Finding the pressure at which In2GeS4 (I-4m2) reaches a target density

I search for the pressure that brings the density of In2GeS4 (I-4m2) to 5.02 g/cm³ ± 0.03 g/cm³, calculating with PBEsol in SIESTA. Runs are available at 0, 2, 4 and 8 GPa and at no other settings.

At 0 GPa, the result is 4.75 g/cm³. So far the result is too low. Because pressure raises the density, the next run used 2 GPa. It gives 4.90 g/cm³. From a straight line through the last two points, the target lies at roughly 3.6 GPa. I use 4 GPa and get 5.03 g/cm³. That is within the tolerance, so the search ends here.